I look for the strain along [0001] under uniaxial stress at which the phonon-limited hole mobility at 300 K along the stress of MgZnSe2 (R-3m) comes to 51.83 cm²/(V s), within 2.00 cm²/(V s), using PBEsol in Quantum ESPRESSO. The mobility also draws on other calculations: HSE06 bands from VASP, and GGA electron–phonon couplings from Quantum ESPRESSO. The available settings are -3.6, -2.4, -1.2 and 0 %, and I have no runs between them.

The first run, at 0 %, gives 6.51 cm²/(V s). The first run uses the setting at one end of the range and gives a value that is too low. Only settings on one side remain, so -2.4 % comes next. It gives 34.13 cm²/(V s). From a straight line through the last two points, the target should lie at about -3.9 %. The closest setting I can use is -3.6 %, and it gives 51.21 cm²/(V s). With this, the search is done. The result is within the tolerance, and it took three runs.

For reference, here are all of these runs in the order in which I carried them out.

\begin{tabular}{lr}
\hline
strain (\%) & phonon-limited hole mobility at 300 K along the stress (cm²/(V s)) \\
\hline
0 & 6.51 \\
-2.4 & 34.13 \\
-3.6 & 51.21 \\
\hline
\end{tabular}